Calculations with PBE in VASP are used to find out which biaxial strain in the (111) plane brings the mean nearest-neighbour distance of ZnO (zinc blende) to 1.993 Å, to within 0.001 Å. Only a fixed set of settings is available for the runs, namely -1.5, -1, -0.5 and 0 %.

Starting at -0.5 %, the calculated value is 2.000 Å. Because stretching a crystal usually moves its atoms apart, and the value at this point is too high, it makes sense to move to -1.5 %. This run gave 1.992 Å. This is within the tolerance of the target, so the search ends here. If the runs are interpolated, the setting for exactly 1.993 Å comes out as about -1.375 %.